We look among 9 crystals of space group Immm for one with a maximum zone-centre phonon frequency without LO shift of 551 cm⁻¹, within 20 cm⁻¹. The maximum zone-centre phonon frequency without LO shift is calculated for one candidate at a time, with r2SCAN in the unnamed plane-wave code. Below, each candidate appears with its known mean atomic mass.

```
candidate  mean atomic mass (u)
NbCu2                      73.3
SrMg2O3                    30.7
VNi2                       56.1
HfTiSi2O8                  34.2
Y3In2N5                    56.6
Ti3SnO8                    32.5
VCu2                       59.3
SnPb2S3                   104.9
YSc2N3                     36.8
```

This trend holds for crystals of space group Immm in earlier results: a higher mean atomic mass mostly means a lower maximum zone-centre phonon frequency without LO shift. It guides the next choice. The search begins with NbCu2, which gives 229 cm⁻¹. Since this is too low, a crystal with a lower mean atomic mass is taken next: YSc2N3, with a mean atomic mass of 36.8 u, which gives 557 cm⁻¹. This crystal matches the target of 551 cm⁻¹. No further candidates are needed.